This page records a search for the biaxial strain in the (001) plane at which the density of Hg6Te3SeS2 (Cm) comes to 8.22 g/cm³, with a tolerance of 0.01 g/cm³. All runs use Stillinger-Weber in LAMMPS 22 Jul 2025. We can run calculations at -2, -1, 0, +1 and +2 % and at no other settings.

The first run, at 0 %, gives 8.07 g/cm³. The current value is too low. It is known that stretching a crystal usually lowers its density, so −1 % is the sensible next step. The run at −1 % gives 8.15 g/cm³. Drawing a straight line through the last two results puts the target at roughly −1.9 %. We therefore run at −2 %, the closest setting available, and get 8.22 g/cm³. That is within the tolerance, and the search is complete.